Screening crystals that contain tin by Debye temperature

To identify, among 13 crystals that contain tin, a crystal with a Debye temperature of 177.3 K to within 20.0 K, MACE-MPA-0 calculations in MACE are carried out for one candidate after another. Each candidate's mean atomic mass is known from the outset and appears in the table that follows.

```
candidate	structure	mean atomic mass (u)
CaSc2SnO6	R3	34
GeSnS2	R-3m	64
Mg2Sn	antifluorite	56
Pt3Sn	Cu3Au type	176
SnPbB2O6	R-3	44
Si4GeSn	Cm	51
Y4HfTi2SnO14	C2/m	44
Au2PtSnO4	P-3m1	96
HfSiGe2Sn4O16	Fmmm	45
BaSr2Sn3O9	P-3m1	54
Ta4SnPbC4	P3m1	110
Ba2SnPbO6	P4/mmm	70
HfSiGeSnO8	P-1	44
```

The choice is guided by earlier results for crystals that contain tin, in which the Debye temperature is mostly lower where the mean atomic mass is higher. The calculation for Y4HfTi2SnO14, the first candidate, yields 586.5 K. Being too high, the result points towards a higher mean atomic mass. The choice falls on Ta4SnPbC4 (110 u), which gives 191.7 K. This crystal therefore meets the requirement, and the search is complete.